The question is at what share of Mg replaced by Zn the Poisson's ratio of MgO (rock salt) equals 0.209, give or take 0.005. Each run is a PET-OMat-S calculation in UPET. The available settings are 0, 25, 50, 75 and 100 %, and no others.

Run one is at 0 % and yields 0.196. Too low on the first run, at the edge of the range. Only one direction is left to search. With 50 %, the result is 0.262. With 0 % and 50 % on opposite sides of the target, the next run is at 25 %, which gives 0.223. Between 0 % and 25 % there are no other settings, and the target of 0.209 lies between their results. Neither result is within the tolerance, so no setting fits. The best we have is 0 %, giving 0.196. A linear estimate places the target near 12 %.